A target lattice parameter a among crystals of space group Pm-3m that contain oxygen

To find a crystal with a lattice parameter a of 4.86 Å, within 0.03 Å, among 11 crystals of space group Pm-3m that contain oxygen, we calculate the lattice parameter a of the candidates one by one, with SevenNet-l3i5 in SevenNet.

The following table shows the mean atomic mass, which is known for every candidate.

| candidate | mean atomic mass (u) |
|---|---|
| Mg3ZnO4 | 25 |
| Zr3VO8 | 38 |
| Zn3CdO4 | 47 |
| La3ZrO | 105 |
| SiPb3O | 133 |
| Zr3TiO8 | 37 |
| Ca3PbO | 69 |
| MgFe3O4 | 32 |
| ZnCd3O4 | 58 |
| La3AlO | 92 |
| Fe3NiO4 | 36 |

Earlier results for crystals of space group Pm-3m that contain oxygen show that those with a higher mean atomic mass mostly have a larger lattice parameter a, and this guides the choice. First we calculate MgFe3O4 and obtain 4.32 Å. We are below the target, so we move to a higher mean atomic mass and take La3ZrO (105 u). The result is 5.08 Å. The straight line through the two most recent results meets the target at a mean atomic mass near 84 u. So La3AlO is next, at 92 u, and it gives 5.04 Å. A straight line through the last two results puts the target at a mean atomic mass of about 34 u. Of the remaining candidates, Fe3NiO4 comes nearest (36 u), and it gives 4.37 Å. If we draw a straight line through the last two results, the target falls at a mean atomic mass of roughly 77 u. The closest candidate left is Ca3PbO, at 69 u, which yields 4.88 Å. This is the crystal we were looking for, and the search ends here.